For SnC (P6_3mc), I need the strain along [11-20] under uniaxial stress that brings the density to 6.627 g/cm³, within 0.004 g/cm³. The runs use SevenNet-0 in SevenNet 0.13.0. Runs are possible at -1.6, -0.8, 0, +0.8 and +1.6 % only.

I begin with 0 % and get 6.606 g/cm³. I need to correct a value that is too low. Given that stretching a crystal usually lowers its density, the setting to try is −0.8 %. It yields 6.628 g/cm³. That meets the target: −0.8 %, with 6.628 g/cm³.